# Candidate crystals of space group Pmm2 for a prescribed transverse speed of sound

We seek a crystal with a transverse speed of sound of 2.57 km/s, within 0.04 km/s, among 10 crystals of space group Pmm2. Each candidate is calculated in turn with Stillinger-Weber, using LAMMPS.

The mean atomic mass is already known for every candidate. The table below lists it.

| candidate | mean atomic mass (u) |
|---|---|
| CdHgTeS | 118 |
| Zn4Te3S | 85 |
| Zn3CdTeSe2S | 78 |
| Hg8Te6SeS | 155 |
| Cd4TeSe3 | 102 |
| Zn3CdTe3Se | 96 |
| ZnHgSeS | 94 |
| Cd4TeS3 | 84 |
| ZnCdSeS | 72 |
| Zn2Hg2Te3S | 118 |

Earlier work on crystals of space group Pmm2 links the mean atomic mass to the transverse speed of sound inversely. Where the mean atomic mass is higher, the transverse speed of sound mostly falls. This guides the selection. The calculation begins with Zn2Hg2Te3S and yields 1.66 km/s. This result is too low. A crystal with a lower mean atomic mass is taken next. This is ZnCdSeS, with a mean atomic mass of 72 u, and it gives 2.69 km/s. A linear estimate based on the two most recent results suggests a mean atomic mass of about 77 u. The nearest remaining crystal is Zn3CdTeSe2S, whose mean atomic mass is 78 u. It gives 2.56 km/s. With this result the sought crystal is found. The search is complete.